The aim is to find the biaxial strain in the (001) plane at which the volume per atom of CsGaS2 (C2/c) equals 34.18 Å³, within a tolerance of 0.10 Å³. The calculations use PBE in VASP 6.6.1. The set of settings at which calculations were possible is limited to -2.4, -1.2, 0, +1.2 and +2.4 %.

The starting point is 0 %, for which the calculation returns 33.02 Å³. The value obtained so far is too low. Since stretching a crystal usually gives it more volume, the next run uses +2.4 %, which gives 34.19 Å³. The target is thus reached within the tolerance, and the search ends here. The runs, when interpolated, suggest that the value would equal 34.18 Å³ exactly at about +2.38 %.